We ask what biaxial strain in the (0001) plane brings the in-plane stress of Zn3AlInO6 (R3m) to −2.88 GPa, allowing a deviation of 0.30 GPa. The answer is sought through calculations with r2SCAN in VASP. The search is confined to the settings -1, -0.5, +0.5 and +1 %, since these are the only ones at which a run can be made.

The search opens with a run at +0.5 %, which gives 1.36 GPa. It is known that more stretching needs more tensile stress. With the current value too high, this fixes the side on which the search must continue, and the run with −1 % returned −3.00 GPa. That meets the target. The setting sought is −1 %, with a result of −3.00 GPa, found in two runs. Interpolating between the runs, one would reach exactly −2.88 GPa at about −0.959 %.